Tuning the lattice parameter c of BiSbTe3 (R3m) by adjusting the share of Te replaced by Se

We set out to find which share of Te replaced by Se gives BiSbTe3 (R3m) a lattice parameter c of 29.005 Å, within 0.100 Å, by calculating with LDA in CP2K. The calculations can only be run at a fixed set of settings, however: 0, 33.3, 66.7 and 100 %.

At 66.7 %, the starting point, the result is 28.449 Å.

This is below the target, but one run alone cannot say in which direction to move. A second run at 33.3 % gives 28.978 Å.

Close enough to the target of 29.005 Å, that result ends the search.